Among 10 crystals of space group P1, one with a formation energy of -0.5089 eV/atom, within 0.0600 eV/atom, was to be found. Candidates were calculated one at a time with PBEsol in SIESTA 5.4.2.

Listed below is the mean nearest-neighbour distance of each candidate, taken from earlier calculations.

```
candidate    mean nearest-neighbour distance (Å)
Si3GeN4O2                                   1.69
AlGa7C2O8                                   1.88
Mg3ZnCd2O6                                  2.00
ZnCu2SnSe3S                                 2.36
Ga2HgS4                                     2.32
MgZn3Cd2O6                                  1.99
HfW3O8                                      2.03
Mg2Zn5CdO8                                  1.99
MgZnSn6O8                                   2.11
CdPb3Te2SeS                                 3.00
```

Among crystals of space group P1, earlier results indicate that the formation energy is mostly higher where the mean nearest-neighbour distance is larger. This served as a guide in the search.

For HfW3O8, the first candidate, the formation energy came out as -2.2108 eV/atom.

Too low a result was obtained, and the next candidate, CdPb3Te2SeS, was picked for its larger mean nearest-neighbour distance of 3.00 Å. Its result is -0.4711 eV/atom.

The target of -0.5089 eV/atom is met within the tolerance, so this crystal is the one that was sought.